The task: find, among 12 crystals that contain tantalum, a crystal whose formation energy comes within 0.1000 eV/atom of -0.9169 eV/atom. VASP computes one candidate after the other with PBE. Each candidate's volume per atom comes from earlier calculations and appears in the table below.

| candidate | volume per atom (Å³) |
|---|---|
| Y2TaSbO8 (P2) | 12.8 |
| Ta2VN3 (Pmn2_1) | 10.3 |
| TaNbP2 (R-3m) | 16.3 |
| Ti3Ta2Nb2N7 (R3m) | 10.3 |
| TaNbV2O8 (C222) | 12.4 |
| Ta2GaCo3 (P6_3/mmc) | 13.2 |
| Ta4Co9Rh3 (P-6m2) | 12.8 |
| Ti2Ta2CN (Cmm2) | 13.3 |
| TaAl6W (C2/m) | 15.6 |
| ScTaSi2O8 (I-4) | 9.6 |
| Ta2NbCo9 (P4/mmm) | 12.0 |
| TaNb3CN3 (R3m) | 11.0 |

For crystals that contain tantalum, earlier results link the two properties: where the volume per atom is larger, the formation energy is mostly higher too. That pattern steers the search.

For Ta2VN3, the first candidate, the calculation returns -1.1371 eV/atom. To raise the value, we try TaNb3CN3, with a volume per atom of 11.0 Å³, which is larger. It returns -0.9100 eV/atom. This is the crystal the search is after, found after two runs.